The task is to find, among 8 films that contain niobium, a crystal whose electron affinity is 5.7 eV to within 0.1 eV. Each candidate is calculated separately using SIESTA 5.4.2 with LDA. Before these calculations, the structures had been relaxed with PBEsol. For each candidate, the band gap from earlier calculations is listed below.

```
candidate         crystal structure    film  band gap (eV)
LiNbO3(11-20)                   R3c   7.7 Å           2.59
TaNbAg2O6(11-20)                R-3   5.5 Å           2.27
NbGaO4(100)                    C2/m  17.9 Å           3.21
NbVO5(010)                       Cm   7.4 Å           1.84
YNbO4(001)                     P2/c   5.3 Å           4.08
NaNbO3(11-20)                   R3c  11.0 Å           2.43
LiNbS3(11-20)                   R-3   6.1 Å           0.85
NbAlO4(010)                    Pnc2   6.9 Å           2.72
```

Among films that contain niobium, earlier results show that a larger band gap mostly goes with a smaller electron affinity. I let this guide which candidate to try. I started with NbVO5(010). Its electron affinity comes out as 5.4 eV. Since the result is too low, I moved to LiNbS3(11-20), whose band gap is smaller at 0.85 eV. The result is 5.7 eV. With this result, I have found the crystal I was looking for, after two runs.